## Picking out one of the crystals that contain rhodium by its density of states near the Fermi level

The question is which of 10 crystals that contain rhodium reaches a density of states near the Fermi level of 1.9 states/eV per atom, give or take 0.1 states/eV per atom. Each candidate gets its own LDA (VWN) calculation in FLEUR MaX-R8.1. For the structures, we started from ones relaxed with PBE.

The table below gives the mean atomic mass for all candidates, known in advance.

```
candidate          mean atomic mass (u)
Al2RhIr (P4/mmm)                   87.3
Fe2CoRh (Cmcm)                     68.4
Al2PtRh (P4/mmm)                   88.0
Fe3RhN (Pm-3m)                     56.9
BaRh2B2 (I4/mmm)                   73.0
Al4CuRh (I422)                     45.7
Pt2Rh (Immm)                      164.4
NiRhRu2 (P3m1)                     90.9
NiPt2Rh (P3m1)                    137.9
MnCd2Rh (Heusler)                  95.7
```

Earlier results for crystals that contain rhodium show that those with a higher mean atomic mass mostly have a higher density of states near the Fermi level. We can use that to guide the choice.

First up is Al2RhIr: 0.3 states/eV per atom. This is too low. A crystal with a higher mean atomic mass is next. This is Pt2Rh, with a mean atomic mass of 164.4 u. It gives 2.0 states/eV per atom. So the search stops here: this crystal is the one, found after two runs.